### Step by step: reaching a chosen minimum direct gap in SrF2 (fluorite) by changing the biaxial strain in the (110) plane

Here we search for the biaxial strain in the (110) plane that gives SrF2 (fluorite) a minimum direct gap of 6.82 eV, with a tolerance of 0.01 eV, by running PBEsol calculations in VASP 6.6.1. Runs are available at -1.6, -0.8, 0, +0.8 and +1.6 % and at no other settings.

To begin, we try +0.8 %. The result is 6.88 eV.

The value is above the target, but a single run does not show the direction. A second run at +1.6 % gives 6.81 eV. This lies within the tolerance, so we are done.